Objective: the biaxial strain in the (100) plane at which MgGeP2 (I-42d) has a strain normal to the plane of 1.22 %, to within 0.20 %. Method: SevenNet-0 as implemented in SevenNet. Calculations are available only at the following settings: -2, -1, +1 and +2 %.

The first setting, −2 %, yields 2.37 %. The result so far is too high. Given that a crystal that is stretched in a plane usually gets thinner across it, −1 % is chosen next and yields 1.17 %.

The target of 1.22 % is thus reached within tolerance after two runs. By interpolation, the setting for a value of exactly 1.22 % is approximately −1.04 %.